This search looks for the pressure at which the isotopically pure lattice thermal conductivity at 300 K of MgS (rock salt) equals 19 W/(m K) within 2 W/(m K). Each run is a PET-MAD-S 1.6 calculation in UPET. Only the following settings can be used for a run: 0, 5, 10 and 15 GPa.

My first run is at 10 GPa and gives 49 W/(m K).

Since the result is too high and one point does not show the direction, I add a run at 5 GPa. It yields 34 W/(m K).

The straight line through the last two results crosses the target at about 0.0 GPa. At the nearest setting, 0 GPa, I get 19 W/(m K).

That is within the tolerance, so the search stops here.

All runs described so far are summarized below, listed in the order they were made.

<table>
<tr><th>pressure (GPa)</th><th>lattice thermal conductivity at 300 K, single isotopes (W/(m K))</th></tr>
<tr><td>10</td><td>49</td></tr>
<tr><td>5</td><td>34</td></tr>
<tr><td>0</td><td>19</td></tr>
</table>